The question is at which biaxial strain in the (001) plane the mean nearest-neighbour distance of NbSiAs (P4/nmm) reaches 2.5921 Å, within 0.0030 Å. Calculations with PBEsol in the unnamed plane-wave code answer it. Runs are available only at -2, -1, 0, +1 and +2 %.

Run one is at -2 % and gives 2.5635 Å. So far the result is too low. Because stretching a crystal usually moves its atoms apart, the search moved to 0 %. That run gave 2.5940 Å. The search finished after two runs. The last result is within the tolerance. An exact value of 2.5921 Å would lie at about -0.12 %, by interpolation between the runs.